Search over biaxial strain in the (001) plane for a chosen minimum direct gap of GaAlN2 (P-4m2)

Using PBEsol in the unnamed code, I search for the biaxial strain in the (001) plane that gives GaAlN2 (P-4m2) a minimum direct gap of 2.81 eV, with a tolerance of 0.01 eV. In this workflow I am limited to the settings -2, -1, 0, +1 and +2 %.

My first run is at 0 % and gives 2.78 eV. The value is below the target. With a single run I cannot tell which direction raises it, so I try -2 % next and get 2.85 eV.

A straight line through the last two runs reaches the target at about -0.9 %. The nearest available setting is -1 %, which gives 2.81 eV. The value is within the tolerance, which completes the search in three runs.

I collect all of the runs in the following table, in the order in which they were made.

| strain (%) | minimum direct gap (eV) |
|---|---|
| 0 | 2.78 |
| -2 | 2.85 |
| -1 | 2.81 |